## Finding the biaxial strain in the (001) plane that gives BaClF (P4/nmm) a chosen density

At which biaxial strain in the (001) plane does the density of BaClF (P4/nmm) reach 4.49 g/cm³, to within 0.01 g/cm³? Calculations with PBE+D3(BJ) in CP2K 2026.2 answer the question. The available runs cover 0, +0.8, +1.6 and +2.4 % and nothing in between.

At 0 %, the first calculation yields 4.52 g/cm³. It is known that stretching a crystal usually lowers its density. With the current value too high, the search moves to +1.6 % and obtains 4.46 g/cm³. A straight line through the last two runs reaches the target at about +0.80 %. The nearest available setting is +0.8 %, which gives 4.49 g/cm³. The value meets the target of 4.49 g/cm³ within the tolerance. The search is complete after three runs.